At which biaxial strain in the (001) plane does the effective electron mass of La2Ti2O7 (Cmc2_1) reach 1.38 mₑ, within 0.01 mₑ? This is answered with r2SCAN calculations in the unnamed plane-wave code. Possible runs are restricted to the settings 0, +1, +2 and +3 %.

Starting at +1 %, the value comes out as 1.47 mₑ. This is too high, and one run does not show which way to go, so a second run is made at +3 %. It gives 1.38 mₑ. That is close enough to the target 1.38 mₑ, and the search ends after two runs.